Question: which of 11 crystals of space group I-42m has a shear modulus of 12 GPa, within 2 GPa? We calculate the shear modulus one candidate at a time, using GFN1-xTB in tblite.

The table below shows the mean nearest-neighbour distance for each candidate. These values come from earlier calculations.

```
candidate,mean nearest-neighbour distance (Å)
Ga4SbAsP2,2.4841
InB3P4,2.0914
In4SbP3,2.6086
SiGe2C5,1.7389
Ga4SbAs2P,2.4850
Cu2HgI4,2.7053
Al4SbAsP2,2.4042
Al4AsP3,2.3952
Al4As3P,2.3863
Si7Sn,2.4272
Cu2HgBr4,2.5198
```

In earlier results for crystals of space group I-42m, candidates whose mean nearest-neighbour distance is larger mostly have a shear modulus that is lower. We rely on this when choosing.

The first candidate is InB3P4. Its shear modulus comes out as 62 GPa. Too high. We move to a larger mean nearest-neighbour distance and try Al4SbAsP2 (2.4042 Å). The result is 30 GPa. From a linear estimate, the target sits at a mean nearest-neighbour distance of about 2.5801 Å. In4SbP3 (2.6086 Å) is the closest candidate left. We get 18 GPa. The result is above the target. The next candidate should have a larger mean nearest-neighbour distance. We take Cu2HgI4, whose mean nearest-neighbour distance is 2.7053 Å, and get 12 GPa. This is the crystal the search was after. It took four runs to find it.